I want to find the biaxial strain in the (001) plane at which GaInAsP (P-4m2) has a minimum direct gap of 0.99 eV, within 0.01 eV. For this, I run LAK calculations in VASP 6.6.1. The protocol allows runs at -0.75, 0, +0.75 and +1.5 % and at no other settings.

Run 1 is at 0 %. It gives 1.02 eV. The result exceeds the target. To see which way to move, I make a second run at -0.75 %, which gives 1.04 eV. Since the last step moved away from the target, I turn to +0.75 %. The result is 0.98 eV. This meets the target of 0.99 eV: at +0.75 %, the value is 0.98 eV. The search took three runs.